**Finding the share of S replaced by Se at which Li3PS4 (I-42m) reached a chosen Debye temperature**

Using LDA in the unnamed code, we searched for the share of S replaced by Se at which the Debye temperature of Li3PS4 (I-42m) came to 192.5 K, within 4.0 K. Runs were possible only at the settings 25, 50, 75 and 100 %, so the calculations were limited to these values.

I started at 25 %, which gave 278.4 K.

With the first result too high at the outermost setting, only one direction was left to search. I then ran 50 %, and it gave 242.0 K.

From a straight line through the two most recent runs, the target lay at about 84 %. The next run was made at 75 %, the nearest available setting, and gave 216.4 K.

A straight line through the last two runs reached the target at about 98 %. The nearest available setting was 100 %, which gave 192.8 K.

This result was close enough to the target of 192.5 K, and the search was stopped after four runs.